# The Grüneisen parameter of crystals that contain indium: selection of a crystal with the wanted value

The Grüneisen parameter is calculated with PBEsol in VASP for one candidate at a time, until one of 11 crystals that contain indium gives 0.47 within 0.06.

Earlier calculations give the following values of bulk modulus for the candidates.

| candidate | bulk modulus (GPa) |
|---|---|
| ZrInN2 (P4/mmm) | 200 |
| AlIn2P3 (Imm2) | 73 |
| GaInAs2 (R-3m) | 76 |
| InPS4 (I-4) | 21 |
| InF3 (R-3c) | 19 |
| InNi (P6/mmm) | 119 |
| YSc2InN4 (R-3m) | 191 |
| ScIn3N4 (Pm-3m) | 186 |
| Al3InP4 (Pm) | 81 |
| ScInNi2 (Heusler) | 135 |
| LiIn2Ir (Heusler) | 119 |

The choice is guided by a trend seen in earlier results for crystals that contain indium: the bulk modulus and the Grüneisen parameter mostly rise together.

1. First, YSc2InN4 is calculated. Its Grüneisen parameter is 1.89.
2. The result is too high. AlIn2P3, whose bulk modulus is lower at 73 GPa, follows and gives 0.55.
3. Since the value is too high, InPS4 is calculated next for its lower bulk modulus of 21 GPa. The result is 0.62.
4. InPS4 does not follow the rule of thumb, as its result moved away from the target. The bulk modulus thus does not account for everything, and the search is continued. Since the value is too high, InF3 is calculated next for its lower bulk modulus of 19 GPa. The result is 0.47.

This matches 0.47 within the tolerance, so the search is concluded with this crystal.